At which pressure does the lattice parameter b of CdSnSbI (Pmmn) reach 4.241 Å, within 0.002 Å? Calculations with LDA in CP2K 2026.2 answer this. Runs are available only at 0, 0.5, 1, 1.5 and 2 GPa.

The run at 0 GPa comes first and gives 4.252 Å. The current value is too high. Pressure usually shortens the lattice parameters, so 0.5 GPa is the next choice, and it gives 4.240 Å.

This lies close enough to the target of 4.241 Å, and the search is complete after two runs. Interpolation between the runs gives about 0.458 GPa for exactly 4.241 Å.